**The bulk modulus of crystals of space group R-3m and the search for a specified value**

The question addressed is which of 11 crystals of space group R-3m reaches a bulk modulus of 170.69 GPa, within 9.00 GPa. The bulk modulus is obtained candidate by candidate from SevenNet-l3i5 calculations in SevenNet. The volume per atom of each candidate is known from earlier calculations and is listed below.

```
candidate     volume per atom (Å³)
ZrW3C4                       11.07
Li6SeC                       11.77
Nb2CoNiSi2                   15.50
Hf4TiC5                      12.10
Li4Cd2SnPb                   19.59
Ga4C                         19.59
HfTi4N5                      10.03
Mn2Ni4HgSi                   12.72
Co2Ni2RuSi10                 13.43
InAgO2                       15.46
Rh3Si2Se2                    15.46
```

Among crystals of space group R-3m, a larger volume per atom has in earlier results mostly gone with a lower bulk modulus, and the selection is guided accordingly. For Ga4C, the first candidate, the bulk modulus comes out as 49.06 GPa. Since the result is too low, the search moves to a smaller volume per atom. The candidate Nb2CoNiSi2, whose volume per atom is 15.50 Å³, gives 173.43 GPa. This crystal therefore meets the target of 170.69 GPa, and the search concludes after two runs.